Goal: an ionisation energy of 5.630 eV, within 0.050 eV, among 12 films with (11-20) faces that contain selenium. Method PBEsol, program Quantum ESPRESSO 7.5, one crystal per run. Candidates with their mean nearest-neighbour distance, as calculated before:

```
candidate          crystal structure    film  mean nearest-neighbour distance (Å)
Zn4CdSeS4(11-20)                 R3m   3.9 Å                               2.2767
ZnCd3Se4(11-20)                 P3m1   8.4 Å                               2.5176
Cd3HgTe3Se(11-20)                R3m  11.3 Å                               2.7205
Zn3Cd2SeS4(11-20)                R3m   7.9 Å                               2.3470
LiCoSeO(11-20)                   R3m   4.7 Å                               1.9619
CdSe(11-20)                 wurtzite  10.8 Å                               2.5980
Cd2HgTe2Se(11-20)               P3m1   9.0 Å                               2.6869
Cd2TeSe(11-20)                   R3m   8.9 Å                               2.6435
Pb5Se2S3(11-20)                 R-3m   4.2 Å                               2.7292
CdPbSeS(11-20)                   R3m   6.1 Å                               2.5999
Sc2SeSO(11-20)                P6_3mc   3.6 Å                               2.2269
BeCdSeS(11-20)                   R3m   3.9 Å                               2.1558
```

Among films with (11-20) faces that contain selenium, those with a larger mean nearest-neighbour distance have mostly had a lower ionisation energy in earlier results, so the search uses mean nearest-neighbour distance as a guide.

First candidate: CdPbSeS(11-20). Ionisation energy: 5.189 eV.

Below target, so smaller mean nearest-neighbour distance next: Zn3Cd2SeS4(11-20), mean nearest-neighbour distance 2.3470 Å, gives 5.949 eV.

Estimate by straight line: mean nearest-neighbour distance ≈ 2.4532 Å. Next ZnCd3Se4(11-20) (2.5176 Å): 5.842 eV.

Above target. The next candidate, CdSe(11-20), has a larger mean nearest-neighbour distance of 2.5980 Å and returns 5.756 eV.

Result of the search: none. The target was 5.630 eV, and the results together with the guiding rule narrowed the mean nearest-neighbour distance of the wanted crystal to the range 2.5980 Å to 2.5999 Å. The untried candidates all lie outside it. Of the four runs made, the one for CdSe(11-20) came nearest, with 5.756 eV.